We want the biaxial strain in the (0001) plane that brings the volume per atom of PdIr (R-3m) to 14.801 Å³. A deviation of up to 0.040 Å³ is accepted. The runs use r2SCAN, in VASP. We can only run the calculations at -2.4, -1.2, 0, +1.2 and +2.4 %.

To begin, we take -1.2 %. This yields 14.355 Å³. So far the value is too low. Since stretching a crystal usually gives it more volume, the search moves to +1.2 %. The result is 14.806 Å³.

That is close enough to 14.801 Å³. The search stops after two runs. If the runs are interpolated, exactly 14.801 Å³ falls at about +1.17 %.